**Locating the biaxial strain in the (100) plane at which Sr2PdO3 (Immm) attains a given minimum direct gap**

At what biaxial strain in the (100) plane does the minimum direct gap of Sr2PdO3 (Immm) reach 0.99 eV, within 0.02 eV? We answer this with r2SCAN calculations in VASP. Runs are limited to -1.5, -0.75, 0, +0.75 and +1.5 %, and no intermediate settings are available.

At 0 %, the starting point, the result is 0.89 eV. Because this is below the target and one run cannot show the trend, a second run at +0.75 % is needed. It yields 0.80 eV. Drawing a straight line through the two most recent points gives about -0.83 % for the target. The closest setting we can use is -0.75 %, and it yields 0.98 eV. The target value is thus reached within the tolerance, and the search ends at this point.

A summary of these runs, in the order in which they were performed, is given in the following table.

| strain (%) | minimum direct gap (eV) |
|---|---|
| 0 | 0.89 |
| 0.75 | 0.80 |
| -0.75 | 0.98 |